This search targets a minimum direct gap of 1.45 eV, within 0.10 eV, among 13 crystals of space group P3m1. Each candidate is calculated separately with PBE0@PBE in GPAW. All structures had been relaxed with PBE prior to these calculations. The mean atomic mass of each candidate is already known and listed below.

```
candidate      mean atomic mass (u)
BaSrCaMgSi2O8                    34
LiYSO                            36
Al3Sb2As                         67
AlB2AsP2                         31
MgZn2O3                          34
MgHgS2                           72
La5AlO9                          58
K2Sn2SbAs                        85
Zn3HgSeS3                        71
ZnCd2Se3                         88
MgZn2CdS4                        49
GaAlP2                           40
Al3SbAs2                         59
```

Guided by earlier results for crystals of space group P3m1, in which the minimum direct gap is mostly smaller where the mean atomic mass is higher, the search proceeds accordingly. First, MgZn2CdS4 is calculated, yielding 3.31 eV. To lower the result, the search moves to a higher mean atomic mass with K2Sn2SbAs (85 u), which gives 0.88 eV. From a straight line through the latest two points, the target corresponds to a mean atomic mass of about 77 u. We calculate MgHgS2 (72 u), the closest match, and obtain 2.36 eV. Within the candidate set, the search yields no hit. The expected mean atomic mass of the wanted crystal, inferred from the results and the guiding rule, lies between 72 u and 85 u. No untried candidate falls in this range. The closest computed value is 0.88 eV, for K2Sn2SbAs.